## Tuning the volume per atom of Ni6Pt2Si7Ge (Pm) by biaxial strain in the (001) plane

The task is to find the biaxial strain in the (001) plane at which Ni6Pt2Si7Ge (Pm) has a volume per atom of 12.97 Å³, within 0.01 Å³. The runs use SevenNet-0 in SevenNet 0.13.0. The set of possible settings is fixed. It consists of -3, -2, -1 and 0 %.

Start at 0 %. Result: 13.17 Å³. Because stretching a crystal usually gives it more volume and the current value is too high, the next setting to try is −1 %. This yields 13.10 Å³. A straight line through the last two runs reaches the target at about −2.9 %. The nearest available setting is −3 %. It gives 12.97 Å³. That meets the tolerance, and the search stops after three runs.